At which thickness of a film with (11-20) faces does the mean nearest-neighbour distance of TiS (WC type) reach 2.398 Å, within 0.001 Å? Calculations with LDA in VASP 6.6.1 can answer this. Runs were possible at a fixed set of settings only. These were 6.4, 8, 9.6 and 11.2 Å.

We start at 6.4 Å. The result is 2.376 Å.

A value that is too low at an end of the range leaves just one direction to go. So the search moves to 9.6 Å. This run gives 2.398 Å. That is within the tolerance, and the search ends.